### Density of CuInS2 (P-4m2) as a function of share of S replaced by Se

Using r2SCAN in VASP, runs at several settings of the share of S replaced by Se are made until the density of CuInS2 (P-4m2) lies within 0.1 g/cm³ of 4.7 g/cm³. The available settings are limited to 0, 12.5, 62.5, 87.5 and 100 %.

A first calculation at 12.5 % gives 4.9 g/cm³. This exceeds the target. A second run at 62.5 % is needed to find the direction, and it gives 5.4 g/cm³.

The change took the value away from the target, so 0 % is tried next, with 4.7 g/cm³. This run is within the tolerance, and the search concludes after three runs.